The question here is at which biaxial strain in the (110) plane the mean nearest-neighbour distance of ReO3 (ReO3 type) comes to 1.896 Å, to within 0.001 Å. Calculations with TPSS in VASP are used to find it. For this question, results are available only for 0, +0.5, +1 and +1.5 %.

We start with +1 % and obtain 1.902 Å. The result is too high. Physics helps with the next choice here: stretching a crystal usually moves its atoms apart. Following this, we move to 0 %, which gives 1.896 Å. Since this falls within the tolerance, the search ends after two runs.